**The biaxial strain in its plane at which Sb2TeSe2 (single layer) attains a given film height**

At what biaxial strain in its plane does the film height of Sb2TeSe2 (single layer) come to 6.77 Å, within 0.01 Å? This is settled by calculations with LDA in GPAW. Runs could be performed at -1.6, -0.8, 0, +0.8 and +1.6 % and at no other settings.

The first run, at 0 %, gives 6.88 Å.

With the value too high and only one run so far, a second run at +0.8 % is needed. It yields 6.82 Å.

By a linear estimate from the last two runs, the target lies at about +1.47 %. The nearest setting, +1.6 %, yields 6.77 Å.

The search thus ends after three runs, the target of 6.77 Å being met within the tolerance.